At which biaxial strain in the (100) plane does the density of AlH3O3 (P2_1/c) reach 2.569 g/cm³, within 0.008 g/cm³? PBE+D3(BJ) calculations in VASP are used to find out. No settings other than -3, -2, -1 and 0 % can be run.

The search begins at −1 %, with a result of 2.622 g/cm³.

The value so far is too high. Since stretching a crystal usually lowers its density, the next run uses 0 %, which gives 2.572 g/cm³.

This meets the target within the tolerance, which ends the search.